Search for a target transverse speed of sound among crystals of two elements

To find which of 12 crystals of two elements reaches a transverse speed of sound of 1.97 km/s to within 0.10 km/s, candidates were calculated in turn using PBEsol as implemented in Quantum ESPRESSO.

For each candidate, the mean nearest-neighbour distance had already been calculated. These values are as follows.

```
candidate             mean nearest-neighbour distance (Å)
PtW (Pmma)                                          2.732
Ba2Si (Pnma)                                        3.274
MgO (wurtzite)                                      1.976
AlAs (wurtzite)                                     2.457
AlFe (CsCl type)                                    2.464
Rb2Te (antifluorite)                                3.651
CaCu5 (P6/mmm)                                      2.532
MgH2 (Pnma)                                         1.990
NbW3 (Fm-3m)                                        2.751
NaP3 (R-3m)                                         2.236
PdPt3 (Cu3Au type)                                  2.758
SrLa (P4/mmm)                                       3.754
```

In earlier results for crystals of two elements, the transverse speed of sound mostly falls as the mean nearest-neighbour distance rises, and this relation guided which candidate came next. Starting with MgO, the calculation gives a transverse speed of sound of 3.81 km/s. The result lies above the target, and the search moves to a larger mean nearest-neighbour distance. For PdPt3 (2.758 Å) the calculation yields 1.94 km/s. This crystal is therefore the one that was sought, and the search ended there.